Objective: one of 10 crystals that contain zinc with a band gap of 4.94 eV, to within 0.10 eV. Method: PBEsol in GPAW 26.7.0, one candidate per run. Known values of mean atomic mass for all candidates are as follows.

```
candidate           mean atomic mass (u)
Sc2ZnGa (Heusler)                  56.25
ZnCuO2 (P4/mmm)                    40.23
ZnSiS3 (Cc)                        37.93
Hf2ZnHgO6 (R3)                     71.89
ZnCu2GeTe2Se2 (P1)                 84.78
Zn5Cd3 (Pmm2)                      83.02
ZnCdP4 (F222)                      50.28
Zn5CdO6 (P3m1)                     44.61
ZnP2O6 (Cc)                        24.81
MgZnO2 (P6_3mc)                    30.42
```

Earlier results for crystals that contain zinc show that a higher mean atomic mass mostly accompanies a smaller band gap. This trend guides the choice of candidates.

The first calculation, for ZnSiS3, yields 2.44 eV.

The value falls short of the target. ZnP2O6, whose mean atomic mass is lower at 24.81 u, is calculated next. It gives 4.88 eV.

This crystal is therefore identified as the one sought, and no further candidates are examined.